Using CHGNet 0.3.0 in the chgnet package, the pressure is varied until the volume per atom of La2MnAlO6 (P4/mmm) lies within 0.1 Å³ of 11.4 Å³. Runs are possible at 0, 4, 8 and 12 GPa only, so the answer has to be one of these settings.

A first run is made at 0 GPa and gives 11.7 Å³.

With the value too high, the choice of the next setting follows from the fact that pressure lowers the volume per atom. It is 8 GPa, with a result of 11.2 Å³.

The last two runs, joined by a straight line, point to about 4.8 GPa. The run is made at 4 GPa, the nearest available setting, with a result of 11.4 Å³.

Here the target of 11.4 Å³ is met within the tolerance, after three runs in total.

The complete set of runs, in the order in which they were made, is given in the table below.

<table>
<tr><th>pressure (GPa)</th><th>volume per atom (Å³)</th></tr>
<tr><td>0</td><td>11.7</td></tr>
<tr><td>8</td><td>11.2</td></tr>
<tr><td>4</td><td>11.4</td></tr>
</table>